## Finding the right biaxial strain in the (0001) plane for the band gap of Li2TaNbO6 (R3)

Our aim was to tune the biaxial strain in the (0001) plane until the band gap of Li2TaNbO6 (R3) came within 0.01 eV of 3.48 eV. All runs were done in Quantum ESPRESSO 7.5 with PBEsol. The calculations could be done at -2, -1, 0, +1 and +2 % only.

The first run, at 0 %, gives 3.50 eV.

This is too high, and one run cannot tell us which way to go, so we tried +2 % next. It gives 3.44 eV.

From a straight line through the last two runs we expect the target at about +0.7 %. The nearest setting is +1 %, giving 3.47 eV.

We stopped here, since this result is within the tolerance. In total the search took three runs.